Screening crystals of space group I4/mmm that contain sulfur for a specified density of states near the Fermi level

Exercise: which of 9 crystals of space group I4/mmm that contain sulfur has a density of states near the Fermi level of 0.108 states/eV per atom, within 0.010 states/eV per atom? The density of states near the Fermi level is calculated with PBEsol in SIESTA, one candidate at a time. Below, mean nearest-neighbour distance for each candidate, taken from earlier calculations.

\begin{tabular}{lr}
\hline
candidate & mean nearest-neighbour distance (Å) \\
\hline
V2S5 & 2.1827 \\
In5Te3S2 & 2.8687 \\
Ti4CdP4S & 2.4101 \\
InS & 2.6559 \\
Hg5Te3S2 & 2.7990 \\
Zn3Te2S & 2.5908 \\
Ta2S5 & 2.3069 \\
Nb2S5 & 2.3117 \\
TlCu2S2 & 2.5255 \\
\hline
\end{tabular}

Earlier results for crystals of space group I4/mmm that contain sulfur show that a larger mean nearest-neighbour distance mostly goes with a lower density of states near the Fermi level. This guides the choice. We start with Ta2S5: 0.423 states/eV per atom. Since the value is too high, InS follows, its mean nearest-neighbour distance being larger at 2.6559 Å. It yields 0.108 states/eV per atom. The search ends here: this crystal is the one sought, after two runs.